Search over share of As replaced by P for a target formation energy of GaAlAs2 (Cm)

At which share of As replaced by P does the formation energy of GaAlAs2 (Cm) come to -0.3923 eV/atom, within 0.0060 eV/atom? Runs with PBEsol in VASP were made to find out. The set of settings was fixed in advance at 0, 33.3, 66.7, 83.3 and 100 %, so runs could be made at these values only.

At 100 %, the first run gave -0.4853 eV/atom. With the first run already at the end of the available settings and its result too low, only one side was left to search. The run at 66.7 % followed and gave -0.4449 eV/atom. A linear estimate from the last two runs put the target at about 23 %. The run was made at 33.3 %, the nearest available, and gave -0.3960 eV/atom. The value lay within the tolerance, which ended the search.